The aim is to find the pressure at which Hf3TiO8 (P-4m2) has a lattice parameter c of 10.1152 Å, to within 0.0200 Å. Calculations were performed with PBE using Quantum ESPRESSO. The search is restricted to the computed settings, namely 0, 4, 8, 12 and 16 GPa.

At 0 GPa, the initial calculation yields 10.4760 Å.

As pressure usually shortens the lattice parameters, and the value obtained so far was too high, the search continued with 4 GPa. The result was 10.3479 Å.

On a straight line through the last two results, the target lies at approximately 11.3 GPa. At 12 GPa, the closest available setting, the value is 10.1529 Å.

The change was in the correct direction but too small, so the search continues to 16 GPa, which gives 10.0745 Å.

The search ends without a match. Settings 12 GPa and 16 GPa are neighbours, and their results bracket 10.1152 Å, yet both fall outside the tolerance. Linear interpolation places the target at roughly 13.9 GPa. The nearest result is that of 12 GPa, namely 10.1529 Å.

The following table gives all runs described above, in the order in which they were made.

```
pressure (GPa)    c (Å)
0               10.4760
4               10.3479
12              10.1529
16              10.0745
```